# Finding the pressure that gives VZn3 (Cu3Au type) a target elastic constant C44

The question is at which pressure the elastic constant C44 of VZn3 (Cu3Au type) reaches 92.1 GPa, within 0.9 GPa. I answered it with PET-OMAD-S calculations in UPET. For this one, runs can be done at 0, 2, 4 and 8 GPa and nowhere in between.

I started at 0 GPa, which gives 86.6 GPa.

The first run already used the setting at the end of the range, and the value came out too low. That leaves only the settings on one side to try, so the next run was 4 GPa. It gave 91.8 GPa. That meets the target within the tolerance, and the search ends here.